# Screening crystals of space group R-3 by band gap

Question: which of these 12 crystals of space group R-3 reaches a band gap of 2.959 eV, within 0.200 eV? We answer it with PBEsol in VASP, one candidate per run.

Each candidate has a known mean atomic mass. You find it in the following table.

\begin{tabular}{lr}
\hline
candidate & mean atomic mass (u) \\
\hline
MgTiAl2O6 & 22.2 \\
NiF3 & 28.9 \\
La2AlRuO6 & 50.2 \\
TiZnI6 & 109.3 \\
La3Rh2 & 124.5 \\
NaBiO3 & 56.0 \\
LiMnPO4 & 22.4 \\
LaCd2SbO6 & 58.1 \\
CdPtH6 & 39.2 \\
SrHfO3 & 62.8 \\
Pt2Bi3Sb & 189.8 \\
LiNbF6 & 26.7 \\
\hline
\end{tabular}

We use a trend from earlier results. In crystals of space group R-3, a higher mean atomic mass usually comes with a smaller band gap.

The first candidate is MgTiAl2O6. The calculation gives 3.199 eV. The result is too high. Next comes a crystal with a higher mean atomic mass. We take NiF3 (28.9 u) and get 0.202 eV. This is too low. So we pick a crystal with a lower mean atomic mass: LiMnPO4, with 22.4 u. It gives 1.532 eV. After three runs, no crystal was found. The results point to a mean atomic mass from 22.2 u to 22.4 u. None of the remaining candidates falls in this window. MgTiAl2O6 came closest, at 3.199 eV.